### Selection from crystals that contain tungsten on the basis of formation energy

Which of 9 crystals that contain tungsten has a formation energy of -0.471 eV/atom, within 0.020 eV/atom, was determined by calculating the formation energy of the candidates one by one with PBE+D3(BJ) in GPAW 26.7.0.

For each candidate, the volume per atom obtained in earlier calculations is summarized in the table below.

```
candidate     structure  volume per atom (Å³)
W3MoTe2Se6         Pmm2                  20.9
W2TeSe3          P2_1/m                  21.0
NbWSeS3            C2/m                  18.6
WMoTe4           P2_1/m                  24.3
W3SnSe4S4          Pmm2                  20.1
HfW3S8            P-6m2                  18.3
WPF               P-6m2                  14.7
W3MoTe2Se4S2         Pm                  20.2
NbWSe2S2             Cm                  19.0
```

Earlier results for crystals that contain tungsten show that those with a larger volume per atom mostly have a higher formation energy. This trend was used to guide the choice of candidates. The first candidate was W3MoTe2Se4S2, for which a formation energy of -0.556 eV/atom was obtained. As the value was too low, W3MoTe2Se6 was taken next because of its larger volume per atom of 20.9 Å³. A value of -0.460 eV/atom was obtained. With this value, the crystal sought was found, and no further candidates were examined.